### Shear modulus screening across crystals that contain tungsten

Among 14 crystals that contain tungsten, a crystal with a shear modulus of 60 GPa ± 6 GPa is sought. Candidates are calculated one by one with PET-OMat-S in UPET 0.3.1.

The volume per atom of each candidate, known from earlier calculations, is listed below.

```
candidate	structure	volume per atom (Å³)
K2WO4	spinel	18.664
Ta2Co9W	R3m	11.843
WSi2	P6_222	13.621
ZrWC2	P4/mmm	11.564
TiAl2Co2W	C222_1	13.338
ZrAl2W3C2	P3m1	14.280
Mg2WMoO8	C2	13.424
TaW2Ge6	C222	15.784
CrW3CN3	Pm	9.969
TaW3Si7Ge	Cm	14.137
MgWN2	P6_3/mmc	9.886
Fe4W	I4/m	11.569
Ag6WSiO8	R3	15.961
Hf2Ti3W3Si8	Pmm2	15.700
```

Among crystals that contain tungsten, a larger volume per atom mostly goes with a lower shear modulus, according to earlier results. The choice of the next candidate follows this trend.

The first candidate is TiAl2Co2W. Its shear modulus comes out as 99 GPa. Too high. Moving to a larger volume per atom, Hf2Ti3W3Si8 (15.700 Å³) is calculated next and gives 50 GPa. The value is below the target. The next candidate, ZrAl2W3C2, has a smaller volume per atom (14.280 Å³) and gives 94 GPa. The closest result was that of Hf2Ti3W3Si8, 50 GPa. By the computed values and the search rule, the wanted volume per atom lies between 14.280 Å³ and 15.700 Å³. The list of untried candidates contains none in this range, and the search ends here without a match.